At which pressure does the lattice parameter c of MgAl2GeC (P3m1) hit 6.133 Å, within 0.008 Å? We find out by running r2SCAN calculations in VASP. The choice is restricted to the settings we can actually run, which are 0, 1.5, 3, 4.5 and 6 GPa.

First up is 0 GPa, giving 6.296 Å. So far the result is too high. We know that pressure usually shortens the lattice parameters, so that points to 1.5 GPa as the next setting. It gives 6.249 Å. From the last two runs, a linear estimate lands at about 5.2 GPa. The closest setting we can use is 4.5 GPa. Result: 6.171 Å. The straight line through the two most recent runs hits the target around 6.0 GPa. At 6 GPa, the nearest available setting, we get 6.135 Å. That result is within the tolerance, which wraps up the search after four runs.